The density of states near the Fermi level of AuPt3 (Cmmm) should come to 1.081 states/eV per atom, within 0.010 states/eV per atom. The share of Pt replaced by Ag that achieves this is sought with WC in FLEUR MaX-R8.1. The crystal structures were relaxed beforehand with PBEsol. At 0, 4.17, 8.33 and 16.67 % a run is possible, and at no other setting.

At 4.17 %, the first result is 1.034 states/eV per atom. That is too low. One run cannot show which way to go, so a second one follows at 16.67 %. It gives 0.839 states/eV per atom. From the last two runs, a linear estimate gives roughly 1.2 %. 0 % is the nearest setting on offer, and it yields 1.076 states/eV per atom. Close enough to 1.081 states/eV per atom. The search stops after three runs.

Below, each run from the text above appears in sequence.

| share replaced (%) | DOS within 0.4 eV of the Fermi level (states/eV per atom) |
|---|---|
| 4.17 | 1.034 |
| 16.67 | 0.839 |
| 0 | 1.076 |